The question here is which of 9 crystals with the half-Heusler structure that contain antimony has a maximum zone-centre phonon frequency without LO shift of 183 cm⁻¹ to within 3 cm⁻¹. We calculate the maximum zone-centre phonon frequency without LO shift candidate by candidate with AM05, using VASP.

The following table collects the mean nearest-neighbour distance for each candidate, as obtained in earlier calculations.

```
candidate  mean nearest-neighbour distance (Å)
TiNiSb                                    2.54
MnNiSb                                    2.52
MgAuSb                                    2.79
MgPtSb                                    2.72
MgCuSb                                    2.67
MgInSb                                    3.04
YPtSb                                     2.83
PtReSb                                    2.66
MnPtSb                                    2.66
```

We are guided by earlier results for crystals with the half-Heusler structure that contain antimony, in which a larger mean nearest-neighbour distance mostly came with a lower maximum zone-centre phonon frequency without LO shift.

Calculating MnNiSb first, we find a maximum zone-centre phonon frequency without LO shift of 243 cm⁻¹.

The value lies above the target, so we move to MgAuSb, whose larger mean nearest-neighbour distance of 2.79 Å should help. It gives 198 cm⁻¹.

A straight line through the last two results puts the target at a mean nearest-neighbour distance of about 2.88 Å. Of the candidates left, YPtSb comes nearest, with 2.83 Å, and it gives 185 cm⁻¹.

This meets the target of 183 cm⁻¹ within the tolerance, so the search ends with this crystal.